Search over isotropic strain for a given pressure of SrCl2 (fluorite)

For SrCl2 (fluorite), we look for the isotropic strain at which the pressure equals −0.89 GPa within a tolerance of 0.20 GPa. The answer is found by running PBE calculations in the unnamed code at several settings. Runs can be carried out at -2.5, -2, -1.5, -1, +0.5, +1, +1.5, +2, +2.5 and +3 % and at no other settings.

The first run, at −2 %, gives 2.34 GPa. The result up to here was too high. Given that compressing the lattice raises the pressure, the appropriate next setting was −1.5 %, and it gave 1.69 GPa.

From a straight line through the previous two points, the target should lie at about +0.48 %. The run at +0.5 %, the closest setting available, returns −0.48 GPa. A straight line through the last two runs reaches the target at about +0.88 %. The nearest available setting is +1 %, and the run there gives −0.94 GPa. With this the search was complete, since the result is within the tolerance.